Single layers with a given work function

Which of 10 single layers has a work function of 5.33 eV, within 0.04 eV? The work function is calculated for one candidate at a time with PBE+D3(BJ) in VASP 6.6.1. The mean nearest-neighbour distance of each candidate, known from earlier calculations, is listed below.

| candidate | mean nearest-neighbour distance (Å) |
|---|---|
| NiPSeS2 | 2.16 |
| VSn2S6 | 2.47 |
| TaSn3Se8 | 2.66 |
| AgF2 | 2.10 |
| HfTiSe3S | 2.53 |
| VSnSe3S | 2.47 |
| Ti2Sn2SeS7 | 2.47 |
| VPt3Se8 | 2.51 |
| YCl | 2.77 |
| NbSnS4 | 2.50 |

Earlier results for single layers show that those with a larger mean nearest-neighbour distance mostly have a smaller work function, which guides the choice of candidates.

1. The first calculation, of VSnSe3S, yields 5.43 eV.
2. The value is too high. NbSnS4 is calculated next, because its mean nearest-neighbour distance of 2.50 Å is larger. The result is 5.65 eV.
3. The value for NbSnS4 runs against the expected trend, and mean nearest-neighbour distance alone does not determine the outcome. To lower the result, HfTiSe3S, with a larger mean nearest-neighbour distance of 2.53 Å, is calculated next: 5.33 eV.

This crystal is therefore the one sought, and the search ends.